Dependence of the maximum zone-centre phonon frequency without LO shift of InSe (single layer) on biaxial strain in its plane

The biaxial strain in its plane is varied until the calculated maximum zone-centre phonon frequency without LO shift of InSe (single layer) comes within 0.80 cm⁻¹ of 210.68 cm⁻¹. All runs use PBE in VASP. The setting can take only the values -2, -1, 0, +1 and +2 %, and no others are available for calculation.

Starting at 0 %, the calculation gives 215.83 cm⁻¹.

With the value too high and the trend unknown, the next run is placed at -2 %, giving 223.45 cm⁻¹.

A linear estimate from the last two runs places the target near +1.4 %. The closest available setting is +1 %, which gives 212.05 cm⁻¹.

The change was in the right direction but insufficient. Continuing to +2 % gives 208.24 cm⁻¹.

The target value, 210.68 cm⁻¹, falls between the results for +1 % and +2 %, which are neighbouring settings. Neither result lies within the tolerance, and the search therefore found no suitable setting. The setting +1 % comes closest, with 212.05 cm⁻¹, and a linear estimate places the target near +1.4 %.